This search goes through 12 films with (10-10) faces that contain oxygen to find an electron affinity of 5.029 eV, within 0.200 eV. One candidate is calculated at a time, using PBEsol in VASP. The table below gives the band gap of every candidate, taken from earlier calculations.

| candidate | crystal structure | film | band gap (eV) |
|---|---|---|---|
| Sc2GaInO6(10-10) | P-3m1 | 5.8 Å | 1.38 |
| LiGaPb2O6(10-10) | P-31m | 14.0 Å | 0.23 |
| LaYO3(10-10) | R32 | 6.9 Å | 2.82 |
| BaZnO2(10-10) | P3_121 | 17.0 Å | 1.97 |
| HfSiO4(10-10) | P6_3mc | 5.1 Å | 4.64 |
| Ce2ZrO6(10-10) | P-3m1 | 13.0 Å | 1.81 |
| Mg3ZnO4(10-10) | – | 12 Å, Zn at the surface | 2.14 |
| Zn2TeO(10-10) | – | 7 Å, O at the surface | 1.06 |
| YAuO2(10-10) | P6_3/mmc | 15.3 Å | 2.58 |
| GaInCu2O4(10-10) | P-3m1 | 8.2 Å | 0.39 |
| MgO(10-10) | wurtzite | 11.4 Å | 2.86 |
| WTeO6(10-10) | R-3 | 4.4 Å | 1.12 |

In films with (10-10) faces that contain oxygen, as earlier results show, the electron affinity mostly falls as the band gap rises: a larger band gap goes with a smaller electron affinity. This guides the search.

First comes WTeO6(10-10), with an electron affinity of 7.616 eV. Too high. The search moves to a larger band gap and takes LaYO3(10-10) (2.82 eV). Its result is 1.614 eV. A straight line through the last two results puts the target at a band gap of about 1.85 eV. Of the remaining candidates, Ce2ZrO6(10-10) comes nearest, with 1.81 eV, and gives 3.605 eV. Too low. The search moves to a smaller band gap and takes Sc2GaInO6(10-10) (1.38 eV). Its result is 4.551 eV. No match was found. Judging by the results so far and the rule behind the search, the band gap of the wanted crystal should lie between 1.12 eV and 1.38 eV. No candidate left to try has a band gap in that interval. The closest was Sc2GaInO6(10-10), at 4.551 eV.